Search over biaxial strain in the (001) plane for a given mean nearest-neighbour distance of Ba2ZrTiO6 (P4mm)

The question addressed here is at which biaxial strain in the (001) plane the mean nearest-neighbour distance of Ba2ZrTiO6 (P4mm) comes to 2.1673 Å, allowing a deviation of 0.0020 Å. Calculations with PBE, run in VASP, are used to answer it. Because runs are possible only at -2, -1, 0, +1 and +2 %, any setting outside this list lies beyond what the data set can address.

The initial run is made at 0 % and gives 2.1594 Å. The value so far was too low, and since stretching a crystal usually moves its atoms apart, the search moved to +1 %, which gave 2.1672 Å. This is within the tolerance of the target, so the search ended here after two runs.